Exercise: search 11 films that contain zinc for an ionisation energy of 5.8 eV. The tolerance is 0.1 eV. We calculate one candidate at a time with HSE06@PBE in GPAW. The crystal structures were relaxed beforehand with PBE. Earlier calculations give the band gap of each candidate. The table below lists these values.

| candidate | crystal structure | film | band gap (eV) |
|---|---|---|---|
| ZnCd2SeS2(010) | Imm2 | 4.1 Å | 2.74 |
| MgZn3Se2S2(11-20) | P3m1 | 10.0 Å | 3.13 |
| MgZn3O4(11-20) | P3m1 | 4.9 Å | 3.57 |
| ZnCd2Se3(100) | I-4m2 | 8.5 Å | 2.19 |
| ZnCdHg2S4(010) | Cm | 6.2 Å | 2.22 |
| ZnF2(001) | rutile | 6.3 Å | 6.21 |
| MgZnTe2(110) | Pmc2_1 | 7.8 Å | 2.86 |
| Zn3Se2S(11-20) | P3m1 | 4.0 Å | 3.55 |
| ZnCdSe2(11-20) | R3m | 12.6 Å | 2.10 |
| ZnSe2(110) | Pa-3 | 6.7 Å | 1.57 |
| Zn2CdSe2S(010) | Cm | 6.1 Å | 2.74 |

Earlier results for films that contain zinc show a trend. Those with a larger band gap mostly have a higher ionisation energy. We use this to guide the choice. Step 1: calculate MgZn3Se2S2(11-20). The result is 6.6 eV. The result exceeds the target. The next candidate should have a smaller band gap. We take ZnCdHg2S4(010), whose band gap is 2.22 eV, and obtain 6.5 eV. That value is too high. A smaller band gap should help, so we try ZnSe2(110) (1.57 eV). The result is 5.6 eV. From the last two points, a straight line predicts a band gap of roughly 1.71 eV. The nearest remaining crystal is ZnCdSe2(11-20), with 2.10 eV. It yields 6.3 eV. Consider the range that the search rule and the earlier results allow. The wanted band gap lies between 1.57 eV and 2.10 eV. We check the untried candidates against this range. None of them falls inside it. The best result remains 5.6 eV, obtained for ZnSe2(110).